### Finding the share of P replaced by As that gives AlGa2P3 (I-4m2) a chosen mean nearest-neighbour distance

This search uses PBEsol in VASP to find the share of P replaced by As at which AlGa2P3 (I-4m2) reaches a mean nearest-neighbour distance of 2.3781 Å within 0.0040 Å. The available settings are 0, 33.3, 50, 83.3 and 100 %. Any answer therefore has to be one of these values.

We begin at 50 % and obtain 2.3851 Å.

We are above the target. To learn which way to go, we need a second run, and at 100 % it gives 2.4541 Å.

Since the result moved further from the target, we switch to the other side and run at 33.3 %, which yields 2.3758 Å.

This result meets the target within the tolerance, so we stopped the search at this point.